## The pressure required for a target mean nearest-neighbour distance in Na3ScI6 (Fm-3m)

We sought the pressure at which the mean nearest-neighbour distance of Na3ScI6 (Fm-3m) reaches 3.07 Å within 0.01 Å, using PBE calculations in Quantum ESPRESSO. Calculations are available only at the following settings: 0, 1.5, 3, 4.5 and 6 GPa.

We began at 6 GPa, which yields 2.97 Å. It is known that pressure usually brings the atoms closer together. As the value so far was too low, the search moved to 3 GPa, where the result was 3.05 Å.

The value approached the target but did not reach it. A run further along, at 1.5 GPa, gives 3.10 Å. The search ends without a setting that meets the tolerance. The target of 3.07 Å falls between the results obtained at 1.5 GPa and 3 GPa, which are adjacent among the available settings. The nearest value, 3.05 Å, belongs to 3 GPa. A straight line between the two results would reach the target at about 2.4 GPa.